To find the pressure that brings the minimum direct gap of AlGa2N3 (P3m1) to 4.09 eV (within 0.03 eV), a series of GLLB-SC calculations was run in GPAW. Structures used here had been relaxed beforehand with PBE. Only the following settings can be checked: 0, 3, 6 and 12 GPa.

First, at 3 GPa: 3.73 eV. Since the value is too low and the direction is not yet known, a second run was made at 6 GPa. It gives 3.86 eV. A straight line through the last two runs reaches the target at about 11.3 GPa. The nearest available setting is 12 GPa, which gives 4.10 eV. That is within tolerance of the target, so the search stops here.